# Selecting a crystal from crystals that contain aluminium by its bulk modulus

To find which of 11 crystals that contain aluminium reaches a bulk modulus of 163 GPa within 8 GPa, the candidates are calculated in turn with MACE-MPA-0 in MACE. Before the search begins, the formation energy of each candidate is taken from earlier calculations and listed in the table that follows.

| candidate | structure | formation energy (eV/atom) |
|---|---|---|
| TiAlMoC | P6_3mc | -0.52 |
| AlIr | CsCl type | -0.96 |
| ScAl6GaN8 | C2/m | -1.13 |
| Li2LaAl3 | P6/mmm | -0.31 |
| CaAl2Ga2 | Imm2 | -0.30 |
| La2AlGaO6 | C2/m | -3.15 |
| AlNiCuRh | Pmm2 | -0.27 |
| AlCuRh2 | Pmm2 | -0.42 |
| AlInBiAs | P3m1 | -0.05 |
| La4AlGa3O12 | R-3 | -2.99 |
| Al6RhIr5 | P4/mmm | -0.98 |

Among crystals that contain aluminium, a higher formation energy has mostly gone with a lower bulk modulus in earlier results. This trend guides the choice of candidates.

For the first candidate, ScAl6GaN8, the calculation gives 229 GPa. The result is above the target. The search therefore moves to a crystal with a higher formation energy, AlNiCuRh (-0.27 eV/atom), which gives 163 GPa. With this result inside the tolerance, the crystal is identified, and the workflow stops after two runs.